**Finding the strain along [001] under uniaxial stress that gives Si2GeN4 (P2_1/m) the wanted volume per atom**

I looked for the strain along [001] under uniaxial stress at which Si2GeN4 (P2_1/m) has a volume per atom of 11.09 Å³, within 0.01 Å³. The runs used PET-OMAD-S in UPET. We can only run it at 0, +0.8, +1.6 and +2.4 %.

The starting point was +0.8 %, which gave 11.12 Å³.

So far the value is too high. Since stretching a crystal usually gives it more volume, the next setting should be 0 %. It gives 11.09 Å³.

This lies within the tolerance of the target. The search took two runs.